Calculations with LDA in VASP are used to find out which pressure brings the band gap of Al2Ga2Se3S (P3m1) to 0.730 eV, to within 0.020 eV. Only a fixed set of settings is available for the runs, namely 0, 1.5, 3 and 6 GPa.

At 0 GPa, the first calculation gives 0.907 eV. Since the first result was too high and it came from the setting at the very end of the range, the search had to move in the only direction left. This led to 1.5 GPa, which gave 0.720 eV. This is within the tolerance of the target, so the search ends here. Interpolation between the runs gives about 1.42 GPa as the setting for exactly 0.730 eV.